The task: find, among 12 crystals that contain gallium, a crystal whose longitudinal speed of sound equals 7.861 km/s to within 0.100 km/s. PET-MAD-S 1.6 calculations in UPET handle one candidate at a time.

For each candidate, the mean atomic mass is already known:

```
candidate           mean atomic mass (u)
Ga3As2P (Imm2)                     65.00
GaInAsN (Pm)                       68.37
GaInAsP (P3m1)                     72.61
AlGa4P4N (Cm)                      44.38
AlGaIn3As2P3 (Cm)                  68.39
Al3Ga3PN5 (P3m1)                   32.59
GaAlN2 (P-4m2)                     31.18
GaSi11 (Cm)                        31.55
Ga3SbAsP (Imm2)                    72.80
Ga2In2SbAs3 (Pmm2)                 89.45
Ga2In2Sb3P (R3m)                   95.67
Ga2CuPS2 (I-4m2)                   49.68
```

For crystals that contain gallium, earlier results link a higher mean atomic mass mostly to a lower longitudinal speed of sound. We pick candidates with this in mind.

The search begins with AlGaIn3As2P3 and obtains 4.885 km/s. We need a lower mean atomic mass and take GaAlN2, with 31.18 u. It returns 8.710 km/s. Fitting a straight line to the last two results places the target at a mean atomic mass of about 39.44 u. AlGa4P4N, at 44.38 u, is the closest of those left, and its result is 6.432 km/s. A linear estimate from the last two results suggests a mean atomic mass of roughly 36.10 u. The closest remaining candidate is Al3Ga3PN5 (32.59 u), which yields 7.898 km/s. This meets the target 7.861 km/s, so this crystal is the one we look for. The search ends after four runs.